Selecting one of the films with (100) faces by its minimum direct gap

This experiment searches 12 films with (100) faces for a minimum direct gap of 0.58 eV, allowing 0.08 eV either way. Each candidate is calculated separately with r2SCAN, using the unnamed plane-wave code. Earlier calculations give the mean nearest-neighbour distance for every candidate, as the following table shows.

| candidate | crystal structure | film | mean nearest-neighbour distance (Å) |
|---|---|---|---|
| V2O5(100) | Pmmn | 7.1 Å | 1.6619 |
| GaInSb2(100) | Pmn2_1 | 8.9 Å | 2.6926 |
| Li3SbO4(100) | I4/mmm | 6.2 Å | 1.9756 |
| TaVO5(100) | Pmn2_1 | 5.6 Å | 1.7577 |
| GeSn2C(100) | Pmn2_1 | 7.8 Å | 2.2698 |
| AlAgHg2S4(100) | I-42m | 8.6 Å | 2.3182 |
| Y4ScAs5(100) | I4/m | 9.0 Å | 2.7594 |
| KAuS(100) | Cmcm | 12.5 Å | 2.6078 |
| SrAlGaSe4(100) | P4/nbm | 15.3 Å | 2.5185 |
| CdSn2O3(100) | C2/m | 13.7 Å | 2.1309 |
| LaTaSiGeO8(100) | I-4m2 | 3.5 Å | 1.7649 |
| LiGeBO4(100) | I-4 | 4.5 Å | 1.5635 |

Earlier results for films with (100) faces show that those with a larger mean nearest-neighbour distance mostly have a smaller minimum direct gap. This guides the choice of the next candidate.

GaInSb2(100) is calculated first, and its minimum direct gap is 1.12 eV. The value is too high. We move to a larger mean nearest-neighbour distance and take Y4ScAs5(100) (2.7594 Å), which gives 0.59 eV. This crystal is the one that was looked for, so the search ends here.